Target volume per atom in crystals of three elements

Among 11 crystals of three elements, one with a volume per atom of 9.50 Å³, within 0.60 Å³, is sought. The volume per atom is obtained with r2SCAN in VASP, one candidate per run.

The candidates and their known mean atomic mass are as follows.

```
candidate  structure  mean atomic mass (u)
AlCo2O4         Imma                  29.8
SrRuO3        I4/mcm                  47.3
TaNbIr2       P4/mmm                 164.6
Hf2N2O        P2_1/m                  80.2
Si3GeC2       Cmc2_1                  30.2
CsMgBi        P4/nmm                 122.1
ZnCd2Se3       I-4m2                  87.9
TaFeO4        P2_1/c                  50.1
HgSb2O6        P-31m                  60.0
BiAsO4        I4_1/a                  58.0
NaCdSb          Pnma                  85.7
```

The choice is guided by earlier results for crystals of three elements: a larger volume per atom is mostly found where the mean atomic mass is higher.

1. TaFeO4 is calculated first and gives 11.21 Å³.
2. To bring the value down, Si3GeC2 is calculated next, with a lower mean atomic mass of 30.2 u. It yields 13.19 Å³.
3. Contrary to the expected trend, Si3GeC2 moved the value away from the target. The mean atomic mass is therefore not the only factor, and the search goes on. Since the value is above the target, a crystal with a lower mean atomic mass is chosen next. This is AlCo2O4 (29.8 u), which gives 9.69 Å³.

With this result the target of 9.50 Å³ is met, and the search stops after three runs.